There are 12 crystals of space group P4/mmm to choose from. The target is a Debye temperature of 303 K, with a tolerance of 20 K. The candidates are calculated one after another with PET-MAD-S 1.6 in UPET 0.3.1. For each candidate, the volume per atom is already known from earlier work. The table shows these values.

```
candidate  volume per atom (Å³)
ZrVCN                     11.00
K2SnPbH6                  17.27
HfPdGe2                   16.39
Sc2AlN3                   10.40
CaPbF4                    15.42
NaCuICl                   23.95
SnPbTeS                   29.88
RbMg2TlF6                 13.43
Ba2InSbO6                 14.46
ZrHfC2                    12.83
Sr2AsH                    26.26
TiNbB2                    12.02
```

We use a trend to guide the search. For crystals of space group P4/mmm, earlier results link a larger volume per atom to a lower Debye temperature in most cases.

I started with ZrVCN. The calculation gives 723 K. This result is too high. So the next candidate should have a larger volume per atom. I chose NaCuICl, with a volume per atom of 23.95 Å³. It gives 216 K. The last result is below the target. So I looked for a smaller volume per atom. K2SnPbH6 has a volume per atom of 17.27 Å³ and gives 242 K. This result is too low. So the next candidate should have a smaller volume per atom. I chose HfPdGe2, with a volume per atom of 16.39 Å³. It gives 245 K. The value lies below the target. A crystal with a smaller volume per atom is therefore next. This is CaPbF4, at 15.42 Å³. The result is 306 K. The result lies within the tolerance. This crystal is the answer, found after five runs.